The elastic constant C33 across crystals that contain barium and the choice of a candidate

Which of 16 crystals that contain barium has an elastic constant C33 of 98.56 GPa, to within 10.00 GPa? To answer this, the elastic constant C33 is calculated candidate by candidate with MACE-MPA-0, using MACE 0.3.16. The following table lists the mean nearest-neighbour distance of each candidate, as known from earlier calculations.

```
candidate   structure  mean nearest-neighbour distance (Å)
Ba3ZrNb2O9      P-3m1                               2.2546
BaSrHfTiO6   P4_2/mmc                               2.1829
Ba2VSbO6       P4/mmm                               2.1869
Ba2CaHf3O9     P4/mmm                               2.2438
Ba2TaFeO6      P4/mmm                               2.1731
BaZrS3           P3m1                               2.6935
BaCaCu2Se4     P4/mmm                               2.6647
Ba4BiPO          I4mm                               2.8904
BaMg4          I4/mmm                               3.1883
BaInAuAs2        P3m1                               2.8175
Ba2SrZr3O9     P4/mmm                               2.2858
BaCaGe2O6      P4/mmm                               2.0781
Ba3CaN2O       P4/mmm                               2.5417
Ba2RuSnO6      P4/mmm                               2.2247
BaAgBi       P6_3/mmc                               3.1696
Ba2TiMoS6       P-3m1                               2.6343
```

The choice of candidate follows a trend seen in earlier results for crystals that contain barium: where the mean nearest-neighbour distance is larger, the elastic constant C33 is mostly lower. For BaZrS3, with which the search opens, the result is 71.32 GPa. To raise the value toward the target, a crystal with a smaller mean nearest-neighbour distance is chosen next: Ba2TiMoS6, at 2.6343 Å, which gives 96.16 GPa. The crystal therefore matches the target within the tolerance and is the one the search was looking for.